For Nb2AsP (Cm), the density should reach 10.9 g/cm³, give or take 0.2 g/cm³. The setting varied is the share of Nb replaced by Ta, and each run uses PBEsol in VASP. Runs are available only at the following settings: 0, 25, 50, 75 and 100 %.

A first run at 50 % yields 9.7 g/cm³. Too low so far. To find out which way to move, a second run is done at 0 %, with a result of 7.4 g/cm³. A straight line through the last two runs reaches the target at about 76 %. The nearest available setting is 75 %, which gives 10.8 g/cm³. That falls within the tolerance, which completes the search in three runs.

Each run described above appears in the table below, in the order in which it was carried out.

| share replaced (%) | density (g/cm³) |
|---|---|
| 50 | 9.7 |
| 0 | 7.4 |
| 75 | 10.8 |